A minimum direct gap of 5.466 eV, to within 0.200 eV, is sought among 13 crystals of three elements. One candidate at a time is calculated with HSE06@PBE in GPAW 26.7.0. All crystal structures had first been relaxed with PBEsol before the values were calculated.

The candidates are listed below together with their known mean atomic mass.

| candidate | structure | mean atomic mass (u) |
|---|---|---|
| MgAl2O4 | Cmcm | 20.32 |
| Ba4PtO6 | R-3c | 76.40 |
| Ge2N2O | Cc | 37.85 |
| K4HgP2 | R-3m | 59.85 |
| MgPbO2 | P4/nmm | 65.88 |
| Ga3P2N | I-4m2 | 47.52 |
| K4CdBi2 | R-3m | 98.11 |
| Al3InO6 | R3 | 29.18 |
| Zr3Si3N8 | R3 | 33.57 |
| Nb2PbO6 | P-31m | 54.33 |
| Hf2CO6 | C222 | 51.66 |
| Cs4SeS4 | P-43m | 82.09 |
| Li2Ge2O5 | Ccc2 | 26.57 |

For crystals of three elements, a smaller minimum direct gap has mostly been found together with a higher mean atomic mass in earlier results, and candidates are chosen on this basis.

The first candidate is MgAl2O4, and its minimum direct gap comes out as 7.098 eV. Since the result is too high, a higher mean atomic mass is required. The candidate Ge2N2O (37.85 u) gives 4.322 eV. A straight line through the last two results puts the target at a mean atomic mass of about 30.63 u. Of the candidates left, Al3InO6 comes nearest, at 29.18 u. It gives 5.508 eV. The search is ended here, since this crystal is the one sought. It was found after three runs.